Target: a band gap of 1.31 eV, within 0.07 eV, among 8 crystals of space group R3m. Candidates are computed in turn with MVS in VASP. The structures were relaxed beforehand with HSE06, a different method.

Below, the mean atomic mass of each candidate, known in advance.

```
candidate    mean atomic mass (u)
KNbO3                        36.0
GaCdSbTe                    107.9
AgCSN                        41.5
Cu4Se3C4SN4                  39.2
AgTeCN                       65.4
ScInSe2                      79.4
AlCdSbTe                     97.2
RbNbO3                       45.3
```

Among crystals of space group R3m, those whose mean atomic mass is higher have mostly shown a smaller band gap in earlier results. The search uses this as a guide.

1. Starting with AgTeCN, the calculated band gap is 2.51 eV.
2. This is too high. The next candidate should have a higher mean atomic mass. AlCdSbTe, at 97.2 u, gives 2.32 eV.
3. The result is too high. Next comes GaCdSbTe, whose mean atomic mass is higher (107.9 u). It gives 1.35 eV.

This is the crystal that was wanted, and the search ends.